Calculations with PBEsol in Quantum ESPRESSO are made for one candidate after another, to find which of 12 crystals of three elements has a longitudinal speed of sound of 3.07 km/s within 0.30 km/s.

The table below lists the mean nearest-neighbour distance for each candidate, taken from earlier calculations.

```
candidate     structure  mean nearest-neighbour distance (Å)
CsRb3Br4          Pm-3m                                 3.47
AlB2P3            I-4m2                                 2.05
NbV2W           Heusler                                 2.67
Sr4SO3            Pm-3m                                 2.70
ScAlPd2         Heusler                                 2.73
CuPtMo6            Pm-3                                 2.49
Mg2TeS            P-4m2                                 2.56
Sc3AuPt2          P-3m1                                 2.81
MgTiB4             Pmmm                                 1.96
RbK3Br4           Pm-3m                                 3.31
Ba2PI              R-3m                                 3.29
LiAgTe     half-Heusler                                 2.82
```

The choice is guided by earlier results for crystals of three elements: in these, a larger mean nearest-neighbour distance mostly accompanies a lower longitudinal speed of sound. For the first candidate, Sr4SO3, the longitudinal speed of sound is found to be 5.56 km/s. The value lies above the target. The next candidate has a larger mean nearest-neighbour distance: Ba2PI, at 3.29 Å, which gives 3.27 km/s. This lies within the tolerance of the target, and the crystal is the one looked for. The search ends after two runs.